Aim: among 13 crystals of three elements, find one with a volume per atom of 23.4 Å³ (tolerance 0.9 Å³). Each candidate is calculated in turn with PET-MAD-S 1.6, using UPET 0.3.1. Candidates with their known mean atomic mass:

```
candidate	structure	mean atomic mass (u)
MgCdS2	P4/mmm	50.21
ZrSi2C3	P6_3mc	30.57
Zr3HfN4	R-3m	63.52
LiAuO	Fddd	73.30
YSc2P3	P4/mmm	45.29
LaRu3B2	P6/mmm	77.29
KTlI2	P-3m1	124.32
SiPbP2	I-42d	74.31
KNbO3	cubic perovskite	36.00
HfTiO4	P2/c	48.39
PbIF	P4/nmm	117.70
ZrHfSe4	P4/mmm	97.60
In2CdTe4	I-42m	121.78
```

For crystals of three elements, a higher mean atomic mass has mostly gone with a larger volume per atom in earlier results. This guides the choice here. First candidate: PbIF, volume per atom 27.2 Å³. That is above the target. Moved to a lower mean atomic mass with ZrHfSe4, at 97.60 u. Result: 23.5 Å³. This crystal meets the target of 23.4 Å³. Search ended after two runs.